**Finding the biaxial strain in the (0001) plane that gives WTeSe (P6_3mc) a chosen band gap**

The question here is which biaxial strain in the (0001) plane sets the band gap of WTeSe (P6_3mc) to 0.968 eV, within 0.006 eV, and we answer it with r2SCAN+D3(BJ) calculations in the unnamed code. The available settings are -1.5, -0.75, 0, +0.75 and +1.5 %, and no others.

The search begins at 0 %, where the result is 0.942 eV. To find the direction from a value that is too low, we add a run at -1.5 %, which yields 0.996 eV.

The last two runs, joined by a straight line, point to about -0.72 %. At -0.75 %, the nearest available setting, the result is 0.967 eV. This is close enough to the target of 0.968 eV, which ends the search after three runs.

For reference, the table below collects every run from the preceding paragraphs in chronological order.

```
strain (%)  band gap (eV)
0                   0.942
-1.5                0.996
-0.75               0.967
```